This search looked for the pressure that gave BaTe (rock salt) a width of the top valence band of 1.03 eV, within 0.01 eV. The width of the top valence band was calculated with PBE, using the unnamed code. Calculations could be done only for the settings -2, -1, 0, 0.3, 0.7, 1.5, 3, 5, 7.5 and 10 GPa, and no values between or beyond these were available.

The first setting tried was 10 GPa, and the result was 1.48 eV.

With the first result too high at the outermost setting, only one direction was left to search. I then ran 3 GPa, and it gave 1.18 eV.

The last step had not gone far enough, although the direction was correct. The next run, at 0.7 GPa, gave 1.06 eV.

From a straight line through the two most recent runs, the target lay at about 0.12 GPa. The next run was made at 0 GPa, the nearest available setting, and gave 1.01 eV.

A linear estimate based on the last two runs gave about 0.28 GPa. The run at the nearest available setting, 0.3 GPa, gave 1.03 eV.

The run at 0.3 GPa gave 1.03 eV, which met the target of 1.03 eV. In total, five runs were needed.

The table below gives every run that was made, in the order in which it was done.

```
pressure (GPa)  top valence band width (eV)
10                                     1.48
3                                      1.18
0.7                                    1.06
0                                      1.01
0.3                                    1.03
```